Setting the volume per atom of LiFe6Ge3Sn (R3m) by adjusting the biaxial strain in the (0001) plane

Using SevenNet 0.13.0 at the SevenNet-l3i5 level, I search for the biaxial strain in the (0001) plane that brings the volume per atom of LiFe6Ge3Sn (R3m) to 13.60 Å³, with a tolerance of 0.02 Å³. For this question I was limited to -2.4, -1.6, -0.8 and 0 %.

I start at -2.4 % and obtain 13.34 Å³. At this point my result was too low. It is known that stretching a crystal usually gives it more volume, so the next setting I chose was -1.6 %, and it yielded 13.46 Å³.

Following a straight line through the last two runs, the target should lie near -0.67 %. The nearest available setting, -0.8 %, gives 13.59 Å³. This matches the target of 13.60 Å³ within the tolerance, so I stopped the search after three runs.